Finding a crystal with a target formation energy among crystals that contain zinc

We search 10 crystals that contain zinc for a formation energy of -0.111 eV/atom, allowing 0.020 eV/atom. The formation energy of each candidate is computed separately with revPBE+D3(BJ) in SIESTA 5.4.2. Known values of the mean nearest-neighbour distance, from earlier calculations, are as follows:

| candidate | structure | mean nearest-neighbour distance (Å) |
|---|---|---|
| CaZn2As2 | P-3m1 | 2.61 |
| ZnCu2O4 | I4_1/amd | 1.90 |
| Zn3Se2S | I-4m2 | 2.41 |
| ZnSiN2 | R3m | 1.78 |
| ZnHg4Te4Se | R3m | 2.73 |
| ZnSnN2 | Pna2_1 | 2.06 |
| ZnSiN2 | Pna2_1 | 1.81 |
| ZnCd2Te2Se | P3m1 | 2.62 |
| ZnGeN2 | Pna2_1 | 1.91 |
| ZnAu2O4 | I4_1/amd | 2.01 |

Earlier results for crystals that contain zinc show that those with a larger mean nearest-neighbour distance mostly have a higher formation energy. This guides the choice of candidates. The first result, for CaZn2As2, is -0.618 eV/atom. Too low. The next choice is ZnHg4Te4Se, whose mean nearest-neighbour distance of 2.73 Å is larger, and its result is -0.114 eV/atom. With this, the crystal that was looked for is found.